The goal is to find, among 13 crystals that contain selenium, a crystal with a band gap of 0.288 eV. A deviation of 0.030 eV is accepted. The band gap of each candidate is computed separately with PBEsol+D3(BJ) in Quantum ESPRESSO. The geometries used here come from an earlier relaxation with PBE+D3(BJ).

Below, the candidates are listed with their known mean atomic mass.

```
candidate  structure  mean atomic mass (u)
Al4TeSe2S       P3m1                    53
In2Se3          P3m1                    93
InSe             R3m                    97
As2Se3        P2_1/c                    77
InSbTe2Se        R3m                   114
Sb2Te2Se         R3m                   116
Ga4SeS3         P3m1                    57
GeSeS           P3m1                    61
Ga4TeSeS2       P3m1                    69
InSe       NiAs type                    97
Sb2Te2Se        R-3m                   116
Al4TeSeS2       P3m1                    47
Sb2TeSeS      P2_1/m                    96
```

Earlier results for crystals that contain selenium show that those with a higher mean atomic mass mostly have a smaller band gap. This trend guides the choice of candidates.

The first candidate is Sb2Te2Se (R-3m). Its band gap comes out as 0.000 eV.

The value is below the target. The next candidate needs a lower mean atomic mass. InSe (R3m) has 97 u and gives 0.193 eV.

From a linear estimate through the last two points, the target lies at a mean atomic mass of about 88 u. In2Se3, at 93 u, comes closest and returns 0.000 eV.

The result for In2Se3 moved away from the target, against the rule of thumb. So mean atomic mass is not all that counts. As the result is too low, Ga4TeSeS2 is taken next, its mean atomic mass of 69 u being lower. The calculation gives 0.313 eV.

This crystal meets the requirement. The search ends after four runs.